**A crystal with the chosen mean nearest-neighbour distance among crystals that contain indium**

Goal: a mean nearest-neighbour distance of 2.7620 Å, within 0.0300 Å, among 11 crystals that contain indium. The mean nearest-neighbour distance comes from PET-OMat-S calculations in UPET, one candidate at a time. Each candidate's mean atomic mass is already available and appears in the table below.

| candidate | structure | mean atomic mass (u) |
|---|---|---|
| InAlN2 | P-4m2 | 42.45 |
| Ga3InP4 | P3m1 | 55.99 |
| InPd2 | Pnma | 109.22 |
| GaIn2Sb3 | P3m1 | 110.77 |
| GaIn3N4 | Cm | 58.78 |
| LuMgZn3In3 | P-4m2 | 92.48 |
| MgGaInSnN4 | Pm | 47.95 |
| InBSb2 | R3m | 92.29 |
| Al3InN4 | P-6m2 | 31.47 |
| Al2In3As4P | Cm | 72.91 |
| InCoNi | P6_3/mmc | 77.48 |

For crystals that contain indium, earlier results suggest that a higher mean atomic mass mostly goes with a larger mean nearest-neighbour distance, and the choice of candidates follows this.

I start with MgGaInSnN4, which gives 2.0428 Å. That is too low, so the next candidate should have a higher mean atomic mass: InPd2, with 109.22 u. It gives 2.7566 Å. This is the crystal that was looked for, so the search ends here.